This entry looks for an elastic constant C33 of 107.0 GPa, to within 2.0 GPa, among 10 crystals that contain tellurium, calculating one candidate at a time with LDA in Quantum ESPRESSO.

Earlier calculations already give the mean nearest-neighbour distance of every candidate, listed below.

```
candidate   structure  mean nearest-neighbour distance (Å)
Be2TeSe         I-42d                               2.2641
CdTe         wurtzite                               2.7807
HgTe         wurtzite                               2.7936
ZnHg2Te3        I-4m2                               2.7047
BeCd2Te2Se       P3m1                               2.5471
Li5GaTeN2      P4/mmm                               2.0640
ZnCd2HgTe4      P-4m2                               2.7206
Sn3TeSe2        P-3m1                               2.9783
LiSbTe2          R-3m                               2.9561
Zn2TeSe          P3m1                               2.4601
```

Guiding the choice: in earlier results for crystals that contain tellurium, those with a larger mean nearest-neighbour distance mostly had a lower elastic constant C33.

Starting with ZnCd2HgTe4, the result is 63.0 GPa.

Below target, so the next pick is Be2TeSe, whose mean nearest-neighbour distance, 2.2641 Å, is smaller. Result: 120.8 GPa.

A linear estimate from the last two results places the target near a mean nearest-neighbour distance of 2.3731 Å. The closest remaining candidate is Zn2TeSe (2.4601 Å), which gives 122.0 GPa.

The result for Zn2TeSe moved away from the target, against the rule of thumb, so mean nearest-neighbour distance is not all that counts. The search goes on. With the value too high, BeCd2Te2Se comes next for its larger mean nearest-neighbour distance of 2.5471 Å, and it gives 105.6 GPa.

This is the crystal we were looking for, so the search stops here.